**Picking a crystal by its minimum direct gap from among crystals that contain arsenic**

Among 14 crystals that contain arsenic, I looked for a minimum direct gap of 0.46 eV to within 0.07 eV, calculating one candidate at a time with r2SCAN in the unnamed plane-wave code. The table below lists the volume per atom for every candidate, taken from earlier calculations.

| candidate | structure | volume per atom (Å³) |
|---|---|---|
| AlGa4As2P3 | R3m | 21.3 |
| Ga3AlAs4 | R3m | 22.8 |
| Ga3SbAs2 | Pm | 24.7 |
| B4SbAsP2 | Cm | 13.7 |
| Al5InAs6 | C222 | 23.7 |
| KAsO2 | R-3m | 14.3 |
| ScAlAsN | P3m1 | 18.0 |
| Al2In2AsP3 | Amm2 | 23.6 |
| In6SbAsP4 | Cm | 27.6 |
| KAs4IO6 | P6/mmm | 18.8 |
| Al3In2AsP4 | R3m | 23.0 |
| Al4In4Sb3AsP4 | R3m | 26.6 |
| Ga2In3As3P2 | R3m | 25.1 |
| Ga3As2P | Cmc2_1 | 21.9 |

Earlier results offer a useful hint for crystals that contain arsenic. Those with a larger volume per atom mostly have a smaller minimum direct gap, so I chose with that in mind.

The first candidate is KAsO2, and its minimum direct gap comes out as 1.97 eV.

That is too high, so next comes a crystal with a larger volume per atom: AlGa4As2P3, with 21.3 Å³. It gives 1.61 eV.

The value is too high, so the next candidate has a larger volume per atom: Al4In4Sb3AsP4, at 26.6 Å³, giving 0.69 eV.

The result is above the target, so I picked In6SbAsP4, whose volume per atom is larger at 27.6 Å³. It gives 0.45 eV.

This is the crystal I was looking for, and the search ends after four runs.